This entry seeks a crystal with a band gap of 0.70 eV, within 0.10 eV, among 11 crystals of three elements. Each candidate is calculated in turn with HSE06, using VASP. The crystal structures had previously been relaxed with r2SCAN. The known mean atomic masses of the candidates are as follows.

| candidate | structure | mean atomic mass (u) |
|---|---|---|
| AlGa2P3 | P3m1 | 43.2 |
| In7Sb2P5 | R3m | 85.9 |
| Cd3Se2S | P-3m1 | 87.9 |
| GaAgO2 | R-3m | 52.4 |
| In3As2P | Imm2 | 87.5 |
| Si3Ge12Sn | Pm | 67.2 |
| CuInS2 | P1 | 60.6 |
| AlGa4P5 | R3m | 46.1 |
| GaInSb2 | R3m | 107.0 |
| NaInS2 | I-42d | 50.5 |
| Mg3Zn5O8 | Pm | 33.0 |

The choice is guided by earlier results for crystals of three elements, in which a higher mean atomic mass is mostly accompanied by a smaller band gap.

For AlGa4P5, the first candidate, the band gap comes out at 2.26 eV. The value lies above the target, so In7Sb2P5, whose mean atomic mass of 85.9 u is higher, is calculated next, giving 0.00 eV. A linear estimate from the last two results places the target near a mean atomic mass of 73.6 u. The closest remaining candidate is Si3Ge12Sn, at 67.2 u, which yields 0.63 eV. That result is within the tolerance, and this crystal is therefore the one sought.